The goal was to find, among 13 crystals of space group I-42m, a crystal with an elastic constant C11 of 337.8 GPa, give or take 10.0 GPa. Candidates were calculated one by one with MACE-MPA-0 in MACE 0.3.16. For each candidate, the mean nearest-neighbour distance was known from previous calculations. These values are collected in the following table.

```
candidate   mean nearest-neighbour distance (Å)
In2CdGeBi4                                 2.85
Cu2PS4                                     2.13
In2CdGeP4                                  2.45
Re3P                                       2.40
ZnBePb2As4                                 2.43
KNa2PS4                                    2.41
Al2CuAgTe4                                 2.64
Mg2AlAgS4                                  2.36
Zn4TeSe2S                                  2.44
Zr2HfSiO8                                  1.91
In2CdGeSb4                                 2.75
CaZn3O4                                    2.04
In2CdGeAs4                                 2.56
```

For crystals of space group I-42m, earlier results suggested that a larger mean nearest-neighbour distance usually meant a lower elastic constant C11, so the search followed that lead.

The search began with In2CdGeBi4, which gave 39.9 GPa.

The result fell short, so a crystal with a smaller mean nearest-neighbour distance came next. Mg2AlAgS4, at 2.36 Å, gave 74.9 GPa.

That was too low, so the next candidate had a smaller mean nearest-neighbour distance: Zr2HfSiO8, with 1.91 Å. It gave 335.7 GPa.

This was the crystal in question, since its value lay within the tolerance of the target.